Searching crystals that contain lutetium for a target elastic constant C33

The question is which of 12 crystals that contain lutetium comes within 10 GPa of an elastic constant C33 of 495 GPa. Calculations with PBEsol in the unnamed plane-wave code check one candidate at a time. Earlier calculations supply the volumes per atom listed here for all candidates.

```
candidate      structure  volume per atom (Å³)
Lu5Sn3          P6_3/mcm                25.373
LuTaSi2O8          I-4m2                10.794
LuCuO2              R-3m                14.296
LuGaO3                R3                11.877
LuGaIn2O6          P-6m2                12.764
LaLuSc2O6             R3                12.829
Lu2GeTe            I-42d                34.510
CsLuS2              R-3m                26.721
LuCo4P2         P4_2/mnm                11.838
Lu4ScAl2GaO12         R3                11.434
Lu2O3              P-4m2                14.434
LuB2              P6/mmm                10.861
```

Earlier results on crystals that contain lutetium guide the selection. Where the volume per atom is larger, the elastic constant C33 is mostly lower.

The candidate CsLuS2 goes first and gives 101 GPa. The value is too low. Next comes LuTaSi2O8, with a smaller volume per atom of 10.794 Å³, and it gives 491 GPa. This is the crystal sought. The search takes two runs in all.